We look for the strain along [0001] under uniaxial stress that gives AlGaSbAs (R3m) a mean nearest-neighbour distance of 2.518 Å, to within 0.001 Å, using PBEsol in GPAW. The only settings we can calculate are 0, +0.5, +1 and +1.5 %.

Starting point +1.5 %. Result: 2.525 Å. So far the value is too high, and stretching a crystal usually moves its atoms apart. This points to +1 % as the next setting. It gives 2.521 Å. Drawing a straight line through the last two points puts the target near +0.62 %. At +0.5 %, the nearest option, we obtain 2.518 Å. That lies close enough to 2.518 Å, and the search ends after three runs.